This section finds the biaxial strain in the (001) plane that gives Ba2ZrSnO6 (P4/mmm) a band gap of 2.22 eV. The tolerance is 0.01 eV. PW91 calculations in PySCF are used. The geometries used here come from a prior PBEsol relaxation. Runs are possible only at -0.5, 0, +0.5 and +1 %.

A first calculation at 0 % yields 2.17 eV.
The value is too low, and the direction is not yet known. A run at −0.5 % gives 2.21 eV.
That is close enough to 2.22 eV. No further runs are needed.